We want the thickness of a film with (110) faces that brings the work function of LaC2 (I4/mmm) to 2.766 eV, give or take 0.004 eV. Calculations with LDA, run in CP2K, are used to find it. For reference, the available settings are 8.4, 11.2, 14 and 16.8 Å, and no others.

A first calculation at 11.2 Å comes out at 2.799 eV.

The value is above the target. With only one point the direction is unknown, so we try 16.8 Å, which gives 2.768 eV.

That is within the tolerance of the target, so the search stops here after two runs.